At what thickness of a film with (100) faces does AlInP2 (P-4m2) attain a band gap of 0.949 eV, to within 0.030 eV? Calculations with PBEsol in GPAW 26.7.0 are used to answer this. Calculations are available only at the following settings: 6, 10, 14 and 18 Å.

Starting at 6 Å, one obtains 0.348 eV. The initial calculation was made at an extreme setting and produced a value below the target. This leaves only settings on one side, and the search proceeds to 14 Å, for which the result is 0.870 eV. The direction of the last step was correct, but its size was insufficient. At 18 Å, further along, the result is 0.965 eV. With this result inside the tolerance, the search is complete after three runs.